Search for a given ionisation energy among films that contain phosphorus

Which of 11 films that contain phosphorus has an ionisation energy of 4.61 eV, within a tolerance of 0.03 eV? To answer this, the ionisation energy is computed for each candidate in turn with PBEsol in VASP.

For each candidate the mean nearest-neighbour distance is known from prior calculations, as set out below.

<table>
<tr><th>candidate</th><th>crystal structure</th><th>film</th><th>mean nearest-neighbour distance (Å)</th></tr>
<tr><td>Ga2AsP(100)</td><td>Pmn2_1</td><td>3.9 Å</td><td>2.3227</td></tr>
<tr><td>BeSiP2(11-20)</td><td>R3m</td><td>7.2 Å</td><td>2.1448</td></tr>
<tr><td>Al4GaP5(11-20)</td><td>R3m</td><td>3.9 Å</td><td>2.2912</td></tr>
<tr><td>Al2InAsP2(100)</td><td>Imm2</td><td>4.0 Å</td><td>2.3565</td></tr>
<tr><td>Al2In2As3P(010)</td><td>Cm</td><td>4.1 Å</td><td>2.4139</td></tr>
<tr><td>RbTiPBr2(11-20)</td><td>P-6m2</td><td>6.3 Å</td><td>2.6186</td></tr>
<tr><td>Ga3As2P(010)</td><td>Imm2</td><td>17.8 Å</td><td>2.3836</td></tr>
<tr><td>In2CuPS2(100)</td><td>I-4m2</td><td>8.0 Å</td><td>2.3790</td></tr>
<tr><td>AlB3As2P2(010)</td><td>Cm</td><td>8.5 Å</td><td>2.0316</td></tr>
<tr><td>Ga3In2P5(11-20)</td><td>R3m</td><td>4.0 Å</td><td>2.3471</td></tr>
<tr><td>GaIn3As2P2(010)</td><td>Cm</td><td>6.2 Å</td><td>2.4723</td></tr>
</table>

Prior results for films that contain phosphorus suggest that the ionisation energy is mostly lower where the mean nearest-neighbour distance is larger, and the search makes use of this relation.

The initial candidate, Ga2AsP(100), gives a value of 5.40 eV. The value lies above the target. The next candidate is therefore RbTiPBr2(11-20), with a larger mean nearest-neighbour distance of 2.6186 Å, and its calculation yields 4.62 eV. This crystal thus satisfies the condition of the search, which ends here.